For Na2LiS3 (Amm2), the biaxial strain in the (001) plane that gives a band gap of 0.461 eV, within 0.003 eV, is sought with PBEsol calculations in GPAW 26.7.0. Available settings for runs: -2, -1, 0, +1 and +2 %, and none in between.

A first calculation at -1 % yields 0.419 eV. The value falls short of the target, and the right direction is not yet clear. At +1 %, the result is 0.456 eV.

Right direction, too short a step. The next run, at +2 %, gives 0.463 eV. This is within tolerance of the target, 0.461 eV, and the search ends after three runs.

All runs, in the order made:

```
strain (%)  band gap (eV)
-1                  0.419
1                   0.456
2                   0.463
```